## Mean nearest-neighbour distance of Ta6O (C2/m) as a function of biaxial strain in the (001) plane: locating a target value

The aim is to find the biaxial strain in the (001) plane at which the mean nearest-neighbour distance of Ta6O (C2/m) reaches 2.1455 Å, to within 0.0009 Å. This is answered with PBEsol calculations in VASP. Runs may be carried out at -3, -2, -1 and 0 %, and at no other settings.

The first run, at 0 %, gives 2.1632 Å. It is known that stretching a crystal usually moves its atoms apart. With the present value too high, the search therefore moves to -1 %, which returns 2.1571 Å.

Fitting a straight line to the last two results puts the target at roughly -2.9 %. The closest setting that can be used is -3 %, and it gives 2.1457 Å. With this the target of 2.1455 Å is met to within tolerance, and no further runs are needed.